### Selecting from crystals that contain titanium by density

The density is to be 10.683 g/cm³, within 0.100 g/cm³, for one of 9 crystals that contain titanium. Candidates are calculated singly with AM05, using Quantum ESPRESSO.

Each candidate's mean atomic mass is already available and is listed here.

```
candidate,structure,mean atomic mass (u)
TiNiSi2,P4/mmm,40.7
KLaTi2O6,Fm-3m,37.0
Ti2N,CdI2 type,36.6
TiTaN2,P4/mmm,64.2
SrTiO3,I4/mcm,36.7
TiO2,I4_1/amd,26.6
Ba2HfTiO6,Fm-3m,59.7
HfTiO4,P-4m2,48.4
PbTiO3,cubic perovskite,60.6
```

Earlier results for crystals that contain titanium show that those with a higher mean atomic mass mostly have a higher density. This guides the choice. First, TiNiSi2: 5.461 g/cm³. Since the value falls short of the target, we choose a higher mean atomic mass: TiTaN2 (64.2 u), which gives 10.752 g/cm³. This is the crystal we were looking for, so the search ends here.